# Finding the pressure that gives K2GeSnCl6 (P4/mmm) a chosen lattice parameter a

At which pressure does the lattice parameter a of K2GeSnCl6 (P4/mmm) reach 5.093 Å, within 0.010 Å? Calculations with PBEsol in VASP 6.6.1 answer this. Runs are possible at 0, 2, 4, 6 and 8 GPa, and not at any setting in between.

At 0 GPa, the first run yields 5.331 Å.

It is known that pressure usually shortens the lattice parameters. As the value obtained so far is too high, the search moves to 4 GPa, and the result there is 5.133 Å.

The value moved toward the target without reaching it. Going further, to 6 GPa, gives 5.061 Å.

Since the results for 4 GPa and 6 GPa bracket 5.093 Å but neither is within the tolerance, no available setting meets the target. The closest result, 5.061 Å, comes from 6 GPa. A linear estimate between the two puts the target at approximately 5.1 GPa.